# Screening films that contain indium for a target surface energy

The goal is to find, among 13 films that contain indium, a crystal with a surface energy of 1.555 J/m². A deviation of 0.040 J/m² is accepted. The surface energy of each candidate is computed separately with MACE-MPA-0+D3(BJ) in MACE. For each candidate, the mean nearest-neighbour distance is already available from earlier calculations. These values are collected in the following table.

```
candidate,crystal structure,film,mean nearest-neighbour distance (Å)
InN(10-10),wurtzite,9.2 Å,2.13
Al2In2PN3(010),Cm,8.8 Å,1.98
AlGaInAs3(11-20),P3m1,8.3 Å,2.48
In5AsP4(100),Imm2,4.2 Å,2.52
In2AsP(11-20),R3m,8.6 Å,2.56
Al2InSbAs2(100),Imm2,10.5 Å,2.51
GaInS3(11-20),R3c,6.4 Å,2.32
Y2Sc2InN5(110),I4mm,9.4 Å,2.22
AlInAs2(11-20),P3m1,8.3 Å,2.50
AlInO3(11-20),R3c,7.7 Å,1.91
In4AsP3(11-20),R3m,10.5 Å,2.54
GaIn2AsP2(010),Imm2,18.4 Å,2.45
Al3InSb3As(11-20),R3m,4.3 Å,2.65
```

Within films that contain indium, the mean nearest-neighbour distances and surface energies from earlier results mostly move in opposite directions. A larger mean nearest-neighbour distance thus points to a lower surface energy. This guides which candidate is tried next. The first candidate is Al2InSbAs2(100). Its surface energy comes out as 0.706 J/m². The value is below the target. The next candidate needs a smaller mean nearest-neighbour distance. Al2In2PN3(010) has 1.98 Å and gives 1.320 J/m². This is too low. A crystal with a smaller mean nearest-neighbour distance is next: AlInO3(11-20), with 1.91 Å. It gives 1.589 J/m². This is the crystal that was looked for. No further candidates need to be checked.